Calculations with HSE06 in VASP were used to establish the biaxial strain in its plane at which ZrHfS4 (single layer) attained a minimum direct gap of 2.143 eV, with a tolerance of 0.020 eV. Before the properties were calculated, each structure had been relaxed at the PBEsol level. The grid of settings comprised 0, +0.75, +1.5 and +3 % only.

At 0 %, the initial calculation yielded 1.962 eV. A value that was too low came from the first run, which used an extreme setting. The remaining settings all lay on one side, so +0.75 % was taken next, with a result of 2.063 eV. From the last two points, a linear estimate put the target at roughly +1.34 %. The closest setting, +1.5 %, was used next and gave 2.157 eV. The run at +1.5 % gave 2.157 eV, which met the target of 2.143 eV.